Goal of this search: a band gap of 3.450 eV for KScZr2O6 (Amm2), with a tolerance of 0.020 eV. The setting varied is pressure. Calculations use LDA in SIESTA 5.4.2. Before these calculations, the crystal structures had been relaxed with another method, PBEsol. The choice of settings is fixed. Calculations can be done at 0, 4, 8 and 16 GPa, and at no other values.

At 0 GPa, the first run gives 3.318 eV. The first run used the setting at one end of the range. Its result was too low. Only settings on one side remain, so 8 GPa comes next. It gives 3.409 eV. The change helped, but the target is not reached yet. Next is 16 GPa, further along. It gives 3.504 eV. At this point the search stops. Neither 8 GPa nor 16 GPa is within the tolerance, although 3.450 eV lies between their results. The two are neighbours. Closest is 8 GPa, with 3.409 eV. Interpolating linearly gives about 11.5 GPa for the target.